The question is which of 11 crystals of two elements has a Fermi velocity of 4.589 ×10⁵ m/s, within 0.100 ×10⁵ m/s. We calculate the Fermi velocity with PBEsol in FLEUR MaX-R8.1, one candidate at a time. Before these calculations, the structures had already been relaxed with PBE+D3(BJ).

To guide the choice, the table gives the mean atomic mass of every candidate, which we already have.

\begin{tabular}{lr}
\hline
candidate & mean atomic mass (u) \\
\hline
PtSe2 (CdI2 type) & 117.67 \\
NbS2 (R3m) & 52.34 \\
VSe2 (CdI2 type) & 69.63 \\
NbS2 (R-3m) & 52.34 \\
PtTe2 (CdI2 type) & 150.09 \\
InN (WC type) & 64.41 \\
NbS2 (CdI2 type) & 52.34 \\
BiSe (rock salt) & 143.98 \\
CuCl2 (R-3m) & 44.82 \\
VS2 (CdI2 type) & 38.35 \\
TaS2 (fluorite) & 81.69 \\
\hline
\end{tabular}

Among crystals of two elements, a higher mean atomic mass has mostly gone together with a higher Fermi velocity in earlier results. That trend helps decide which candidate to try next.

The first candidate is VS2, and its Fermi velocity comes out as 3.482 ×10⁵ m/s. This falls short of the target. A candidate with a higher mean atomic mass is needed, and NbS2 (R-3m), with a mean atomic mass of 52.34 u, gives 4.606 ×10⁵ m/s. That matches the target of 4.589 ×10⁵ m/s within the tolerance, and the search ends after two runs.